**Finding a target bulk modulus in crystals of space group P-3m1**

Among 8 crystals of space group P-3m1, we look for a bulk modulus of 76 GPa within 6 GPa. Candidates are run one after another, with PET-OMat-S in UPET. Earlier calculations give the volume per atom of each candidate. They are listed below.

| candidate | volume per atom (Å³) |
|---|---|
| NaLi2LaSb2 | 24.8 |
| SnPb2Se3 | 29.3 |
| Ti2CrN3 | 9.3 |
| MnNiP2 | 12.6 |
| InCuSn2 | 24.5 |
| Co2IrSi6 | 13.8 |
| Fe2Co3Pt | 12.1 |
| CuPtSn2 | 20.1 |

In crystals of space group P-3m1, a lower bulk modulus mostly goes with a larger volume per atom, according to earlier results. This guides the search.

First candidate: Fe2Co3Pt, with 181 GPa. Since the result is too high, the next candidate has a larger volume per atom: InCuSn2, at 24.5 Å³, giving 42 GPa. From the last two results, a straight line gives about 21.5 Å³ for the volume per atom. We take CuPtSn2 (20.1 Å³) and get 98 GPa. Summary: no hit. Expected volume per atom: between 20.1 Å³ and 24.5 Å³, based on the results and the search rule. Untried candidates in that range: none. Closest result: CuPtSn2, with 98 GPa.